We're looking through 11 gallium vacancies for a defect formation energy of 6.53 eV, with a tolerance of 0.20 eV. The defect formation energy of each candidate is calculated with PET-OMat-S in UPET 0.3.1 as we go. So we start from what earlier calculations give for the outward shift of the neighbours of each candidate:

| candidate | crystal structure | defect | mean outward shift of neighbours (Å) |
|---|---|---|---|
| ScGaN2 | P3m1 | Ga vacancy, cell of 35 atoms | 0.32 |
| AlGa3O6 | R3 | Ga vacancy (site 1 of 3), cell of 39 atoms | 0.18 |
| GaN | wurtzite | Ga vacancy, +4.5% biaxial strain in the (0001) plane, cell of 35 atoms | 0.29 |
| Ga3InP4 | R3m | Ga vacancy (site 3 of 3), cell of 31 atoms | -0.07 |
| ScAlGaN3 | P3m1 | Ga vacancy, cell of 23 atoms | 0.10 |
| Ga5InP6 | Cm | Ga vacancy (site 3 of 3), cell of 35 atoms | -0.14 |
| Ga2SbAs | Pmm2 | Ga vacancy (next to 1 As and 3 Sb), cell of 23 atoms | -0.25 |
| GaAlN2 | P3m1 | Ga vacancy (site 2 of 2), cell of 31 atoms | 0.17 |
| LiGa | Fd-3m | Ga vacancy, cell of 31 atoms | -0.32 |
| Al2GaSbAs2 | P3m1 | Ga vacancy, cell of 23 atoms | -0.20 |
| GaCuO2 | P6_3/mmc | Ga vacancy, −1% biaxial strain in the (0001) plane, cell of 31 atoms | 0.13 |

Here is what guides the choice: among gallium vacancies, a larger outward shift of the neighbours mostly goes with a higher defect formation energy, going by earlier results.

1. Starting with the Ga vacancy in Ga2SbAs, we get a defect formation energy of 2.03 eV.
2. Below the target. Next is the Ga vacancy in GaAlN2, whose outward shift of the neighbours is larger at 0.17 Å, giving 6.86 eV.
3. Taking a straight line through the last two results, the target lands at an outward shift of the neighbours near 0.14 Å, so we try the Ga vacancy in GaCuO2, at 0.13 Å, and get 6.40 eV.

Here we have it: this crystal is the one we wanted.